# Adjusting pressure to reach a target density in Y2CuO4 (I4/mmm)

Calculations at the PBEsol level in Quantum ESPRESSO are used here to find at which pressure the density of Y2CuO4 (I4/mmm) equals 6.211 g/cm³, within 0.010 g/cm³. The available settings are 0, 2, 4, 6 and 8 GPa, and runs at settings in between are not possible.

At 0 GPa, the first result is 5.999 g/cm³. The value so far is too low. Because pressure raises the density, the next run uses 4 GPa, which gives 6.147 g/cm³. Following a linear estimate from the last two results, the target lies near 5.7 GPa, so the next run is at 6 GPa. It gives 6.212 g/cm³. Being within the tolerance, this result concludes the search.